In this example, the question is which of 13 crystals that contain tellurium has a mean nearest-neighbour distance of 2.4998 Å, within 0.0200 Å. We calculate the mean nearest-neighbour distance for one candidate at a time, using rev-vdW-DF2 in VASP 6.6.1. Before starting, here is the mean atomic mass of each candidate, which is already known.

\begin{tabular}{lr}
\hline
candidate & mean atomic mass (u) \\
\hline
MoTe2 (Pa-3) & 117.0 \\
Al4TeSe2S (P3m1) & 53.2 \\
WMo3Te6Se2 (Pmm2) & 116.3 \\
WMoTe2SeS (P3m1) & 107.7 \\
Ge2BiSb3Te8 (Pm) & 124.3 \\
NbAlTe2Se2 (P-6m2) & 88.8 \\
GePbTeC (R3m) & 104.9 \\
CoPtTeS (R3m) & 103.4 \\
GaTe (R-3m) & 98.7 \\
PtSnTe2S2 (P2/m) & 105.5 \\
TaTeS (P-6m2) & 113.5 \\
ZnPbTe2 (Pmn2\_1) & 131.9 \\
MoTeS (P-3m1) & 85.2 \\
\hline
\end{tabular}

For crystals that contain tellurium, earlier results show a common pattern: when the mean atomic mass is higher, the mean nearest-neighbour distance is mostly larger as well. Let's use that to pick candidates.

The first candidate is PtSnTe2S2, and its mean nearest-neighbour distance comes out as 2.5577 Å. Because the result is too high, we choose GaTe, whose mean atomic mass of 98.7 u is lower. Its result is 2.5686 Å. This time the rule of thumb did not hold: GaTe took us further from the target. Clearly the mean atomic mass is not the only factor, so we go on. Because the result is too high, we choose NbAlTe2Se2, whose mean atomic mass of 88.8 u is lower. Its result is 2.7016 Å. Here NbAlTe2Se2 breaks the rule of thumb, since its result lies further from the target. This shows that mean atomic mass is not everything, so we keep searching. Because the result is too high, we choose Al4TeSe2S, whose mean atomic mass of 53.2 u is lower. Its result is 2.4867 Å. That value is close enough to the target of 2.4998 Å, and this crystal is the one the search was after. It took four runs.